It was to be determined which of 11 crystals of four elements has an effective hole mass of 2.20 mₑ within 0.06 mₑ. Candidates were calculated one after the other using VASP 6.6.1 at the r2SCAN level. The geometries used were obtained from a preceding relaxation with PBEsol.

Values of band gap from earlier calculations are collected below for all candidates.

```
candidate   structure  band gap (eV)
ScInCd3O6         R3m            1.0
NaLaMoO5       P4/nmm            3.3
YScInN3          I4mm            1.1
HfSiGe2O8        P3m1            4.0
Rb2TaNbO6          Pm            2.4
LiTl2BiCl6     P4/mmm            1.9
ZnCdSeS          Pmm2            1.5
BaSrTe2O6          Pm            2.4
KMnTlF4          I4mm            1.7
NaInGeF6        F-43m            4.4
Li5AgSO2       P4/mmm            2.8
```

Since, for crystals of four elements, a larger band gap has mostly been accompanied by a larger effective hole mass in earlier results, candidates are chosen with this in view.

The search was started with Rb2TaNbO6. Its effective hole mass was found to be 1.66 mₑ. Since the last result was too low, a candidate with a larger band gap was taken. For NaLaMoO5 (3.3 eV), 2.16 mₑ was obtained. This crystal is therefore the one that was sought, and the search is ended.